The share of Si replaced by Ge that brings SnSiO4 (P2) to the wanted lattice parameter a

At what share of Si replaced by Ge does SnSiO4 (P2) reach a lattice parameter a of 5.2327 Å, to within 0.0010 Å? I run SevenNet-0 calculations in SevenNet to answer that. Keep in mind that the setup allows 0, 33.3, 66.7 and 100 % and nothing else.

I start at 33.3 % and get 5.2108 Å.

The value lies below the target. To find the direction, I add a run at 0 %, which gives 5.2321 Å.

This lies within the tolerance, so I stop the search.